Tuning the maximum zone-centre phonon frequency without LO shift of Mg2ZnO3 (P-3m1) by biaxial strain in the (11-20) plane

Which biaxial strain in the (11-20) plane gives Mg2ZnO3 (P-3m1) a maximum zone-centre phonon frequency without LO shift of 619.4 cm⁻¹? The tolerance is 0.9 cm⁻¹. Runs with PBEsol in VASP 6.6.1 settle this. Runs are available only at the following settings: -1, -0.5, 0, +0.5 and +1 %.

The search starts at 0 %. The value there is 614.7 cm⁻¹.

The target is higher. With one run only, the way to go is unclear. The next run is at +1 %. It gives 605.6 cm⁻¹.

Drawing a straight line through the last two results gives about −0.52 %. The closest setting available is −0.5 %. It yields 619.2 cm⁻¹.

This value counts as a match for the target of 619.4 cm⁻¹. The search ends here.